**Finding the pressure that gives RuO4 (P-43n) its desired band gap**

The aim here is to find the pressure at which RuO4 (P-43n) attains a band gap of 2.575 eV, to within 0.008 eV. The answer comes from calculations with r2SCAN+D3(BJ), run in VASP. Calculations are available only at the following settings: 0, 0.5, 1 and 2 GPa.

Starting at 0 GPa gives a value of 2.594 eV. With the extreme setting of the first run giving too high a result, every remaining candidate lay on a single side of it. Of these, 0.5 GPa was tried next, and the calculation returned 2.553 eV. The target of 2.575 eV lies between the results for 0 GPa and 0.5 GPa, two settings that sit next to each other, and both fall outside the tolerance. The better of them is 0 GPa, with 2.594 eV. Were a setting between them available, linear interpolation indicates it would lie near 0.23 GPa.